Choice of share of Si replaced by Ge to reach a specified density for SiO2 (rutile)

This section determines, by SevenNet-0 calculations in SevenNet, the share of Si replaced by Ge that brings the density of SiO2 (rutile) to 5.10 g/cm³ with a tolerance of 0.09 g/cm³. Only the settings 0, 25, 50, 75 and 100 % are available for these runs.

The search begins at 75 %, where the value is 5.57 g/cm³.
This is above the target, and a single run does not show which way to move, so a second run is made at 25 %. It gives 4.68 g/cm³.
A straight line through the last two runs reaches the target at about 49 %. The nearest available setting is 50 %, which gives 5.15 g/cm³.
This falls within tolerance, so the search is complete after three runs.